The task is to determine the biaxial strain in the (0001) plane that brings the mean nearest-neighbour distance of CaMn2As2 (P-3m1) to 2.5614 Å, allowing a deviation of 0.0010 Å. Each run is a PBE calculation in VASP 6.6.1. Consider only -2, -1, 0, +1 and +2 %, since runs at any other setting are not possible here.

We begin at 0 % and obtain 2.5563 Å.

With the value too low, the next setting is chosen on the side indicated by the fact that stretching a crystal usually moves its atoms apart. This is +1 %, and the result is 2.5614 Å.

The result is within the tolerance of the target value, so no further run is needed. The search took two runs.